Task: find the pressure at which the mean nearest-neighbour distance of ZrWO2 (P-6) reaches 2.1572 Å, within 0.0006 Å. Calculations with PBE in VASP 6.6.1 answer this. Calculations can be set up at 0, 2, 4 and 8 GPa and at no other settings.

A first calculation at 0 GPa yields 2.1629 Å. The value is too high. Since pressure usually brings the atoms closer together, the next run uses 2 GPa, which gives 2.1596 Å. A linear estimate from the last two runs puts the target at about 3.5 GPa. The run at 4 GPa, the closest setting, gives 2.1568 Å. That meets the target within the tolerance. The search stops here after three runs.